Locating a target formation energy within crystals that contain tantalum

Objective: identify which of 9 crystals that contain tantalum has a formation energy of -0.330 eV/atom, within 0.050 eV/atom. The formation energy is calculated for one candidate at a time with PBE in SIESTA 5.4.2. Table: volume per atom of each candidate, taken from earlier calculations.

<table>
<tr><th>candidate</th><th>volume per atom (Å³)</th></tr>
<tr><td>TaNi2 (I4/mmm)</td><td>13.133</td></tr>
<tr><td>TiTaN (P3m1)</td><td>12.977</td></tr>
<tr><td>TaVCN (Cm)</td><td>10.213</td></tr>
<tr><td>Ti2TaVSi4 (Pmm2)</td><td>14.703</td></tr>
<tr><td>TaAlCoIr (P4mm)</td><td>13.998</td></tr>
<tr><td>TaAl3 (P4/mmm)</td><td>16.791</td></tr>
<tr><td>TaWMo (Fmm2)</td><td>16.681</td></tr>
<tr><td>Ta3NiSi4 (Pm)</td><td>14.846</td></tr>
<tr><td>Ba2ScTaO6 (Fm-3m)</td><td>14.314</td></tr>
</table>

In earlier results for crystals that contain tantalum, crystals with a larger volume per atom mostly also had a higher formation energy, and this is used to direct the search.

1. Starting with TaAl3, the calculation yields a formation energy of -0.101 eV/atom.
2. Since the value exceeds the target, the search moves to a smaller volume per atom. TaWMo, at 16.681 Å³, gives -0.078 eV/atom.
3. For TaWMo, the deviation from the target increased, against the expected tendency. This shows that volume per atom is not the only factor. The search proceeds. Since the value exceeds the target, the search moves to a smaller volume per atom. Ta3NiSi4, at 14.846 Å³, gives -0.330 eV/atom.

The search is complete: the crystal sought has been identified after three runs.